A target mean nearest-neighbour distance among crystals of space group I-4

Sought: a crystal among 11 crystals of space group I-4 with a mean nearest-neighbour distance of 1.622 Å, to within 0.040 Å. Calculations use MACE-MPA-0+D3(BJ) in MACE, one candidate after another.

The known mean atomic masses of the candidates are listed below.

| candidate | mean atomic mass (u) |
|---|---|
| ZrHfTiSiS8 | 50.2 |
| GaInCu2S4 | 55.0 |
| CaCu2GeTe4 | 93.8 |
| BPO4 | 17.6 |
| ZrHfTiSiO8 | 39.5 |
| LiGeBO4 | 22.1 |
| GaCu2BS4 | 42.0 |
| ZrHfTi2O8 | 41.1 |
| Al4InSb4P | 74.1 |
| BaTiSnPbO6 | 60.7 |
| LiIn2AuSe4 | 93.7 |

For crystals of space group I-4, earlier results show that the mean nearest-neighbour distance is mostly larger when the mean atomic mass is higher, so the next candidate is chosen with that in mind.

First up is GaCu2BS4, with a result of 2.064 Å.

The result is too high. Next is BPO4, whose mean atomic mass is lower at 17.6 u, and it gives 1.480 Å.

By a straight line through the last two results, the target lies at a mean atomic mass of roughly 23.5 u. Next is LiGeBO4 (22.1 u), with a result of 1.597 Å.

This crystal is the one that was looked for, so the search ends here.